Calculations with PBEsol in GPAW are used to find the biaxial strain in the (100) plane at which LiBeAs (P4/nmm) has a c-axis lattice thermal conductivity at 300 K of 3.6 W/(m K), to within 0.4 W/(m K). At settings other than -3, -1.5, 0, +1.5 and +3 %, no runs could be done.

We start at 0 %, which gives 5.0 W/(m K). Too high so far, and with only one run the direction is not known. A second run at −3 % gives 9.3 W/(m K). A linear estimate from the last two runs puts the target at about +1.0 %, so the next run is at +1.5 %, the nearest setting available. It gives 3.4 W/(m K). The difference from the target is within the tolerance, and the search was complete after three runs.